## Controlling the volume per atom of Ni7PtSi6Ge2 (Pm) by biaxial strain in the (010) plane

The question is at which biaxial strain in the (010) plane the volume per atom of Ni7PtSi6Ge2 (Pm) reaches 13.04 Å³, within 0.01 Å³. Calculations with MACE-MPA-0 in MACE 0.3.16 answer it. Calculations are available only at -1.2, 0, +1.2 and +2.4 %, so the answer must be chosen from these settings.

In the first run, at 0 %, the value obtained is 12.91 Å³.

It is known that stretching a crystal usually gives it more volume. The present value is too low, so the search moves to +1.2 % and obtains 12.98 Å³.

A straight line through the two latest results gives about +2.2 % for the target. The nearest available setting, +2.4 %, yields 13.04 Å³.

This meets the target of 13.04 Å³ within the tolerance, and no further runs are needed.

The table below lists all runs described above, in the order in which they were performed.

<table>
<tr><th>strain (%)</th><th>volume per atom (Å³)</th></tr>
<tr><td>0</td><td>12.91</td></tr>
<tr><td>1.2</td><td>12.98</td></tr>
<tr><td>2.4</td><td>13.04</td></tr>
</table>